For AgInTe2 (I-42d), we seek the pressure that yields a lattice parameter c of 12.740 Å to within 0.008 Å, by means of HISS calculations in the unnamed code. Runs are available exclusively at 0, 0.5, 1, 1.5 and 2 GPa, and no intermediate settings were examined.

At 1 GPa, the first run returns 12.650 Å. The present value is too low. Because pressure usually shortens the lattice parameters, the appropriate next setting is 0 GPa, and this yields 12.738 Å. The result agrees with 12.740 Å to within the tolerance, so the search ends here, after two runs in total.